Here the volume per atom of AlGa3In2Sb6 (P3m1) should come out at 30.53 Å³, within 0.04 Å³. The unknown is the biaxial strain in the (0001) plane. We search for it with r2SCAN runs in GPAW. We can only run the calculations at -0.5, 0, +0.5 and +1 %.

Run one, at 0 %, returns 30.81 Å³.

The current value is too high. It is known that stretching a crystal usually gives it more volume. This points towards -0.5 %, which gives 30.55 Å³. This is within the tolerance, so the search ends.